Matching a wanted electron affinity across single layers

The question here is which of 10 single layers has an electron affinity of 3.611 eV, within 0.100 eV. The electron affinity is calculated for one candidate at a time with revPBE+D3(BJ) in VASP 6.6.1.

As a starting point, the workflow draws on earlier calculations of the band gap, listed here for every candidate.

| candidate | band gap (eV) |
|---|---|
| BN | 4.6 |
| Sb2PICl2 | 1.0 |
| Sb2TeSe2 | 0.9 |
| PbI2 | 2.7 |
| AlB2N3 | 3.8 |
| BiSbTeSe2 | 1.0 |
| AlN | 3.0 |
| Si2CO2 | 2.8 |
| Bi2PICl2 | 1.2 |
| GaSe | 2.2 |

Among single layers, earlier results show that those with a larger band gap mostly have a smaller electron affinity. This guides the choice of the next candidate.

Starting the search, Sb2TeSe2 is calculated first and gives 4.343 eV. This is too high, so the next candidate should have a larger band gap. The choice is Bi2PICl2, whose band gap is 1.2 eV, and it gives 3.755 eV. Since the result lies above the target, a crystal with a larger band gap is taken next: GaSe, at 2.2 eV, which gives 3.583 eV. The result matches the target of 3.611 eV within the tolerance, so the search stops with this crystal.